At which strain along [001] under uniaxial stress does the volume per atom of GaAlAs2 (P-4m2) come to 22.745 Å³, within 0.010 Å³? Calculations with PBE+D3(BJ) in CP2K 2026.2 are used to answer this. No runs can be made at settings other than -3.6, -2.4, -1.2 and 0 %.

A first run at -2.4 % yields 22.835 Å³. So far the result is too high. It is known that stretching a crystal usually gives it more volume. This points to -3.6 % as the next setting, and it gives 22.742 Å³. The result lies close enough to the target of 22.745 Å³, so no further run is needed. Exactly 22.745 Å³ would correspond to about -3.56 %, by interpolation between runs.